This memo describes a search among 8 crystals that contain germanium for one with a density of 4.444 g/cm³, within 0.300 g/cm³. Candidates are calculated one by one with PBEsol in VASP. Each candidate is listed below together with its known mean atomic mass.

| candidate | structure | mean atomic mass (u) |
|---|---|---|
| BeGeAsP | I2_12_12_1 | 46.88 |
| Si5Ge6Sn | P-4m2 | 57.91 |
| GeSn | P3m1 | 95.67 |
| HfGeO4 | P2_12_12 | 52.52 |
| WSiGe | Ibam | 94.85 |
| Si4GeC5 | Cm | 24.50 |
| Ti4GeSnO12 | C222 | 31.93 |
| TaWGe | P3m1 | 145.81 |

The selection relies on a trend seen in earlier results for crystals that contain germanium: those with a higher mean atomic mass mostly have a higher density.

The search begins with TaWGe. Its density is calculated as 14.266 g/cm³. The result lies above the target, so BeGeAsP is taken next because of its lower mean atomic mass of 46.88 u. It gives 4.229 g/cm³. The crystal sought has thus been found after two runs.